## Screening crystals of space group Pmm2 by formation energy

We search among 11 crystals of space group Pmm2 for one with a formation energy of -2.756 eV/atom within 0.100 eV/atom, computing one candidate at a time with MACE-MPA-0 in MACE 0.3.16.

Before the search starts, we list the mean nearest-neighbour distance of each candidate from earlier calculations.

```
candidate   mean nearest-neighbour distance (Å)
Zr2HfTiSe8                                 2.73
FeCo2Ni4Ag                                 2.51
FeCo7                                      2.48
K2TaNbO6                                   2.13
In3Ni3Sn2                                  2.55
PdPt5Si5Ge                                 2.44
In3Au3Sb2                                  2.79
CuPd2Sn                                    2.75
MgCd2HgSe4                                 2.65
KZr2BiO6                                   2.18
TaNbO5                                     1.90
```

The choice follows a trend seen in earlier results for crystals of space group Pmm2. Those with a larger mean nearest-neighbour distance mostly also have a higher formation energy.

1. We start with In3Ni3Sn2. The calculation gives 0.043 eV/atom.
2. Since the result is too high, we go to a smaller mean nearest-neighbour distance: TaNbO5, at 1.90 Å, gives -2.884 eV/atom.
3. To raise the result, we pick K2TaNbO6, whose mean nearest-neighbour distance is larger at 2.13 Å. The calculation gives -2.707 eV/atom.

The result lies within the tolerance. We take this crystal as the answer and end the search.